### Tuning the density of Zn8SeS7 (P3m1) by biaxial strain in the (0001) plane

This section determines the biaxial strain in the (0001) plane for which the density of Zn8SeS7 (P3m1) is 4.157 g/cm³ within 0.009 g/cm³. All runs use MACE-MPA-0 in MACE 0.3.16. Runs are available at -1.5, -0.75, 0, +0.75 and +1.5 % and at no intermediate or further settings.

Starting at +0.75 %, the calculated value is 4.111 g/cm³. Because stretching a crystal usually lowers its density, a value that is too low indicates which side to search. The next setting was -0.75 %, and the result was 4.199 g/cm³.

A linear estimate from the last two results gives about -0.03 %. The closest setting that can be used is 0 %, and it gives 4.155 g/cm³. This meets the target within the tolerance. The search stops here, with three runs made in total.